Using Quantum ESPRESSO 7.5 at the PBE level, we calculate the mean nearest-neighbour distance of 15 crystals that contain tantalum one at a time until a value of 2.7663 Å, within 0.0300 Å, is found.

For each candidate, the mean atomic mass is available in advance and is shown below.

| candidate | structure | mean atomic mass (u) |
|---|---|---|
| ZrTaSi2 | Pmmm | 82 |
| TaWSiN | Pmm2 | 102 |
| HfTaWC3 | I4mm | 97 |
| TiTaN | Cmmm | 81 |
| Ta3Al5 | Pmmm | 85 |
| TaNbCN | P3m1 | 75 |
| Ba2TaBiO6 | P4/mmm | 76 |
| TaSi2 | P6_422 | 79 |
| TaFeGePbO6 | F-43m | 61 |
| TaAlO4 | I4_1md | 45 |
| TaNbS5 | Pmn2_1 | 62 |
| TaNbWC3 | I4mm | 82 |
| TaRu | P4/mmm | 141 |
| Ti2Ta3NbC6 | C2 | 67 |
| TaMo3N4 | P2/m | 66 |

Among crystals that contain tantalum, previous calculations show that a higher mean atomic mass generally accompanies a larger mean nearest-neighbour distance. The selection is informed by this correlation.

We begin with TaFeGePbO6, for which the mean nearest-neighbour distance is 2.1145 Å. As this falls short of the target, a crystal with a higher mean atomic mass is chosen next: TaWSiN, with 102 u, which gives 2.3056 Å. Since the result lies below the target, the next candidate should have a higher mean atomic mass. The choice is TaRu (141 u), giving 2.7553 Å. As this matches the target within the tolerance, the crystal sought has been found and the search terminates.